Using PET-OMat-S in UPET, we calculate the elastic constant C11 of 11 crystals of space group R3m one by one until one comes within 10 GPa of 112 GPa.

Here is the mean nearest-neighbour distance of each candidate, taken from earlier calculations.

```
candidate,mean nearest-neighbour distance (Å)
Al3In2P5,2.4128
LiIn3Pt2,2.7194
ZnPtP2,2.3180
Zn5Te4S,2.5788
ScInN2,2.1291
Ta2Co9W,2.4913
SiSnC2,1.9635
GaBP2,2.0808
Si5Sn3,2.5194
Ni2Cu4Pt,2.5229
Ta2Nb3V2C7,2.1830
```

Earlier results for crystals of space group R3m show that those with a larger mean nearest-neighbour distance mostly have a lower elastic constant C11. We use that to pick the next candidate.

We start with Ta2Co9W, which gives 411 GPa. That is too high, so we pick a crystal with a larger mean nearest-neighbour distance next: LiIn3Pt2, whose mean nearest-neighbour distance is 2.7194 Å. It gives 99 GPa. The result is below the target, so we move to a smaller mean nearest-neighbour distance and try Zn5Te4S, at 2.5788 Å. It gives 77 GPa. The result for Zn5Te4S moved away from the target, against the rule of thumb, so the mean nearest-neighbour distance is not all that counts here. We carry on with the search. Since that falls short, we go for a smaller mean nearest-neighbour distance. Si5Sn3, with a mean nearest-neighbour distance of 2.5194 Å, gives 114 GPa. This is close enough to the target of 112 GPa, so the search ends with this crystal after four runs.